**Finding the biaxial strain in the (110) plane at which Ba2ZrTiO6 (P4/mmm) reaches a wanted density**

This search targets a density of 6.099 g/cm³ (within 0.020 g/cm³) for Ba2ZrTiO6 (P4/mmm), varying the biaxial strain in the (110) plane. All runs use PBE in GPAW. Runs can be performed at -3, -1.5, 0, +1.5 and +3 %, but not at any intermediate setting.

Starting at 0 %, we obtain 6.020 g/cm³.

So far the value is too low. We know that stretching a crystal usually lowers its density, so the search continues with -1.5 % and obtains 6.144 g/cm³.

We close the search with -1.5 % as the best setting, at 6.144 g/cm³, though it is outside the tolerance. The target of 6.099 g/cm³ lies between the results for the neighbours -1.5 % and 0 %, and a straight line between them meets it at about -1.0 %.